The volume per atom as a search criterion across crystals that contain iridium

The goal is a volume per atom of 10.42 Å³, within 0.30 Å³. We test 12 crystals that contain iridium one by one, using PBEsol in VASP 6.6.1. For each candidate, the known mean atomic mass is given below.

| candidate | structure | mean atomic mass (u) |
|---|---|---|
| In2Ir | P4/mmm | 141 |
| SrYIr4C4 | F222 | 99 |
| Al6CoCu4Ir | P2/m | 56 |
| NbAlCoIr | P4mm | 93 |
| RhIr3O8 | Cmmm | 67 |
| ZrTaZnIr | P4mm | 132 |
| LaIr3Ge2 | P6/mmm | 143 |
| CoIr2 | Immm | 148 |
| Co2Cu3IrWMo | Pm | 98 |
| Co2NiIr | P2_1/m | 92 |
| NaLiIr2O6 | R3 | 51 |
| Pd2PtIrGe4 | Pm | 111 |

Among crystals that contain iridium, those with a higher mean atomic mass mostly have a larger volume per atom, according to earlier results. The search uses this trend. The search begins with CoIr2, which gives 12.82 Å³. This is too high, so a crystal with a lower mean atomic mass is next: Pd2PtIrGe4, with 111 u. It gives 15.75 Å³. For Pd2PtIrGe4, the value went the wrong way. The mean atomic mass alone does not decide the result. We continue. Since the value is too high, we try NaLiIr2O6. Its mean atomic mass of 51 u is lower. The result is 10.34 Å³. It meets the target within the tolerance. The search ends after three runs.